# Which biaxial strain in the (0001) plane gives MgCl2 (R-3m) the band gap we want?

For MgCl2 (R-3m), the aim is a band gap of 4.87 eV, within 0.03 eV. The question is what biaxial strain in the (0001) plane gets there, and LDA (VWN) calculations in FLEUR answer it. The atoms sit where a prior relaxation with PBE+D3(BJ) placed them. Here the choice is restricted: a run can be set up at -1.2, 0, +1.2 and +2.4 %, but nowhere else.

A first calculation is made at +1.2 %. It returns 5.03 eV.
This lies above the target. A second run at 0 % is needed to find the direction, and it gives 5.20 eV.
The last two points, joined by a straight line, suggest about +2.3 %. Taking the nearest setting, +2.4 %, the result is 4.86 eV.
This lands close enough to the target of 4.87 eV, and the search stops there.